The lattice parameter a of LiZnP (half-Heusler) should come to 5.0922 Å, within 0.0400 Å. The question is which share of P replaced by N achieves this. Runs with PBEsol in Quantum ESPRESSO are used to find out. Only 0, 25, 50, 75 and 100 % can be used. Other settings are not available for runs.

First run: at 100 %, the value is 4.8502 Å. Run one sat at the edge of the available settings. It came out too low. The remaining candidates all lie on one side. Next is 75 %. Its value is 5.0781 Å. This lies within the tolerance. The search took two runs.